At which biaxial strain in the (0001) plane does the band gap of GaInP2 (P3m1) come to 0.439 eV, within 0.010 eV? I answered this with AM05 calculations in ABINIT 10.8.3. The structures used here had already been relaxed with PBE. Runs can be done at -1.6, -0.8, 0, +0.8 and +1.6 % and at no other setting.

The search began at +1.6 %, with a result of 0.384 eV. My first run used a setting at one end of the available range, and its value was already too low. That left only the settings on one side, so I ran 0 % next, which gave 0.489 eV. A linear estimate from the last two runs points to about +0.76 %. I used +0.8 %, the closest available setting, and it gave 0.437 eV. Since this lies within the tolerance, no further runs were needed. The search took three runs in total.

For reference, here are all of these runs in the order they were carried out.

| strain (%) | band gap (eV) |
|---|---|
| 1.6 | 0.384 |
| 0 | 0.489 |
| 0.8 | 0.437 |